We want the biaxial strain in the (001) plane at which SiC (zinc blende) has a volume per atom of 10.416 Å³, give or take 0.040 Å³. To find it we run PBEsol calculations with Quantum ESPRESSO 7.5. Keep in mind, though, that runs are possible at 0, +1.5, +3 and +4.5 % and nowhere in between.

Our opening run at 0 % yields 10.332 Å³. What we have so far is too low. Physics helps here: stretching a crystal usually gives it more volume. Following that, the next setting is +1.5 %, and it gives 10.530 Å³. Here the search ends without a setting that works. The target of 10.416 Å³ lies between the results for 0 % and +1.5 %, which are neighbours among the available settings, but neither result is within the tolerance. The closer of the two is 0 %, with 10.332 Å³, and a straight line between the two results would reach the target at about +0.6 %.